**Looking through crystals of space group P4/mmm for a given mean nearest-neighbour distance**

Among 12 crystals of space group P4/mmm, which one reaches a mean nearest-neighbour distance of 2.96 Å, to within 0.03 Å? Candidates are calculated one by one with PET-MAD-S 1.6 in UPET.

Here is the mean atomic mass of each candidate, known beforehand.

```
candidate   mean atomic mass (u)
AgInTe2                    119.5
K2SnPbH6                    41.0
KBr2Cl                      58.6
HfNbC2                      73.9
MgSnTeSe                    87.4
Li4PbSe2I2                  71.9
GaAlAs2                     61.6
BaSrLi2F6                   35.3
Ge2TeS                      76.2
HfMoC2                      74.6
Lu2SeS                     115.2
MgScNO                      24.8
```

Earlier results for crystals of space group P4/mmm show that those with a higher mean atomic mass mostly have a larger mean nearest-neighbour distance. This guides the choice of the next candidate.

The calculation for K2SnPbH6, the first candidate, gives 2.36 Å. The result is below the target. I turn to a crystal with a higher mean atomic mass, MgSnTeSe (87.4 u), which gives 2.97 Å. So this is the crystal that fits the target of 2.96 Å. The search ends after two runs.